At which share of Zn replaced by Cd does the volume per atom of MgZnSeS (P3m1) come to 23.4 Å³? The answer is found by calculations with PBEsol in the unnamed plane-wave code. A deviation of up to 0.1 Å³ is accepted. Runs are possible only at the following settings: 0, 33.3, 66.7 and 100 %.

At 100 %, the first run gives 25.3 Å³.

An extreme setting was used first. Its result is too high. This leaves the settings on one side only. The workflow selects 33.3 % from them and obtains 23.4 Å³. The result is close enough to the target. The search finishes after two runs.